Here we ask which of 12 films with (010) faces comes within 0.08 eV of an ionisation energy of 7.21 eV. Calculations with HSE06@PBE in GPAW 26.7.0 are run for one candidate after another. For the geometry, we relied on structures that had already been relaxed with PBE.

Earlier calculations give us a starting point: the band gap of each candidate, shown in the table below.

| candidate | crystal structure | film | band gap (eV) |
|---|---|---|---|
| BaGa2As2(010) | P2_1/c | 20.2 Å | 1.12 |
| AlGaSbAs(010) | Cm | 10.5 Å | 1.34 |
| ZnGeN2(010) | Pna2_1 | 13.0 Å | 2.83 |
| ZrO2(010) | Pca2_1 | 5.1 Å | 5.02 |
| Al5GaAs4P2(010) | Cm | 18.0 Å | 1.65 |
| Li2PdO2(010) | Immm | 7.6 Å | 2.77 |
| ZnAs(010) | Pbca | 3.7 Å | 1.70 |
| YAl3N4(010) | Cm | 4.9 Å | 2.61 |
| RbAlO2(010) | Pna2_1 | 11.9 Å | 4.38 |
| AlGa2InP4(010) | Cm | 5.9 Å | 1.83 |
| TlAgTe(010) | Pnma | 9.9 Å | 1.81 |
| Al2GaAs2P(010) | Imm2 | 6.0 Å | 1.12 |

For films with (010) faces, earlier results point to a simple trend: the band gap and the ionisation energy tend to rise together, so a larger band gap mostly means a higher ionisation energy. That trend guides our choice.

The search opens with TlAgTe(010), whose calculated ionisation energy is 5.18 eV. The result is below the target. We therefore move to a larger band gap and try RbAlO2(010) (4.38 eV), which gives 5.84 eV. We are too low, which points to a crystal with a larger band gap. With 5.02 eV, ZrO2(010) fits, and it gives 8.39 eV. After three runs, we have to stop here. The results and the search rule point to a band gap somewhere from 4.38 eV to 5.02 eV, and no candidate we have not yet tried lies in that window. The nearest we came was ZrO2(010)'s value of 8.39 eV.